I wanted to find the biaxial strain in the (001) plane at which Ti4CN (I-4m2) has an in-plane stress of -3.473 GPa (tolerance 0.400 GPa), so I ran UPET 0.3.1 with PET-MAD-S 1.6 at several settings. The settings available to me are -1, -0.5, +0.5 and +1 %, and nothing in between.

I began with +1 %, which gave 3.878 GPa. The last result was too high, and since more stretching needs more tensile stress, +0.5 % was the sensible next setting. That run gave 1.984 GPa.

The last two runs, joined by a straight line, point to about -0.94 %. I went with -1 %, the closest I could do, which gave -4.283 GPa. Since the runs at -1 % and +0.5 % bracket the target, I went to -0.5 % in between and got -2.090 GPa. I ended without a setting that works. -1 % and -0.5 % are adjacent settings whose results bracket -3.473 GPa, yet both miss the tolerance. -1 % comes closest at -4.283 GPa, and interpolating linearly puts the target near -0.82 %.